Finding the right mean nearest-neighbour distance among crystals that contain boron

The aim here is to find, among 10 crystals that contain boron, one with a mean nearest-neighbour distance of 2.265 Å to within 0.030 Å. Each candidate is calculated in turn using PBEsol in VASP. The candidates and their known mean atomic mass are as follows.

```
candidate,mean atomic mass (u)
B4PN3 (P-43m),14.53
AlPd6BBi (P-6),98.37
CrAlB3 (Cm),22.28
NdRh3B (Pm-3m),92.76
Ga2WB2 (Imm2),68.98
GaBSbP (R3m),58.32
LiBF4 (P-43m),15.62
CrBC (P-6m2),24.94
Al4InBN6 (P3m1),26.47
LiB2C4 (Amm2),10.94
```

Earlier results for crystals that contain boron show that those with a higher mean atomic mass mostly have a larger mean nearest-neighbour distance, which helps guide the choice here.

Our first calculation, for GaBSbP, yields 2.184 Å.

Since the result is below the target, the next candidate should have a higher mean atomic mass. We pick Ga2WB2 (68.98 u), which gives 2.035 Å.

Contrary to expectation, Ga2WB2 takes us further from the target. The mean atomic mass is evidently not the whole story, and the search continues. With the result below the target, we try NdRh3B, whose mean atomic mass of 92.76 u is higher. Its result is 2.265 Å.

That makes it the crystal the search was after, and it ends after three runs.